Target: a band gap of 0.686 eV for NaS (P-62m), within 0.006 eV. Variable: biaxial strain in the (0001) plane. Method: LDA in SIESTA. All calculations start from structures relaxed earlier with PBE. Only the settings -2, -1, 0, +1 and +2 % are accessible to the calculations.

Run 1 is made at -2 %. Result: 0.589 eV. The first run used the outermost setting and gave a value that is too low. Only settings on one side remain, so the next run uses -1 %. It gives 0.625 eV.

Fitting a straight line to the last two results puts the target near +0.7 %. The run is made at +1 %, the nearest available setting, and gives 0.686 eV. The result matches 0.686 eV within the tolerance. The search ends here.